I have 13 yttrium vacancies to choose from, and I want one with a defect formation energy of 12.395 eV within 0.400 eV. I compute the defect formation energy for one candidate at a time, with PBEsol in VASP 6.6.1. Here are the known values of the outward shift of the neighbours for the candidates, taken from earlier calculations.

| candidate | crystal structure | defect | mean outward shift of neighbours (Å) |
|---|---|---|---|
| Y2Mg | R32 | Y vacancy (next to 6 Mg and 6 Y), cell of 23 atoms | 0.0 |
| YSc3O6 | R3 | Y vacancy, cell of 39 atoms | 0.3 |
| Y3Sc2GaN6 | P3m1 | Y vacancy (site 3 of 3), cell of 35 atoms | 0.2 |
| YAg | CsCl type | Y vacancy, cell of 31 atoms | 0.1 |
| YNi2Si2 | I4/mmm | Y vacancy, cell of 24 atoms | 0.0 |
| CaYPS | Pmmm | Y vacancy, −1.6% biaxial strain in the (100) plane, cell of 31 atoms | 0.1 |
| YTiGe | P4/nmm | Y vacancy, cell of 23 atoms | 0.0 |
| YNiBi | I-4m2 | Y vacancy, +2% biaxial strain in the (001) plane, cell of 23 atoms | 0.0 |
| Y2TeO6 | R-3 | Y vacancy, cell of 35 atoms | 0.3 |
| YSc2InN4 | R3m | Y vacancy, cell of 31 atoms | 0.1 |
| Y2MgGe2 | P4/mbm | Y vacancy, cell of 29 atoms | 0.0 |
| YAl2InN4 | P-42m | Y vacancy, cell of 31 atoms | 0.1 |
| Y2Al3N5 | R-3m | Y vacancy, cell of 39 atoms | 0.1 |

For yttrium vacancies, the defect formation energy is mostly higher where the outward shift of the neighbours is larger, according to earlier results. This guided my choice.

1. First I calculated the Y vacancy in YAl2InN4, and the defect formation energy is 8.288 eV.
2. The value is too low. So the next pick is the Y vacancy in Y3Sc2GaN6, whose outward shift of the neighbours is larger, at 0.2 Å. It gives 8.765 eV.
3. Since the result is too low, I moved to the Y vacancy in YSc3O6, whose outward shift of the neighbours is larger at 0.3 Å. The result is 12.511 eV.

I therefore ended the search here, since this is the crystal I set out to find.